Calculations with SevenNet-0 in SevenNet are used to find a suitable biaxial strain in the (0001) plane for Ni2CuSn (R3m). The target is an in-plane stress of −1.6 GPa. The tolerance is 0.3 GPa. The available settings are limited to -2, -1, +1 and +2 %.

Run one uses −2 %. It yields −3.4 GPa. The value so far is too low. Since more stretching needs more tensile stress, the next setting is taken from the side this points to. That setting is +1 %. It gives 1.5 GPa. A linear estimate from the last two runs puts the target near −0.9 %. The closest setting that can be used is −1 %. It gives −1.7 GPa. The result matches the target of −1.6 GPa within the tolerance. No further runs are needed.